Si3Sn (P3m1): biaxial strain in the (0001) plane required for a target in-plane stress

At which biaxial strain in the (0001) plane does the in-plane stress of Si3Sn (P3m1) come to 1.2 GPa, within 0.2 GPa? This is determined with PW91 in SIESTA. Runs exist for -1.6, -0.8, +0.8 and +1.6 % and for no other setting.

The calculation at -0.8 % comes first and gives -1.2 GPa.
+0.8 % is chosen next because the value is too low and more stretching needs more tensile stress. It gives 1.2 GPa.
This meets the target within tolerance, which ends the search.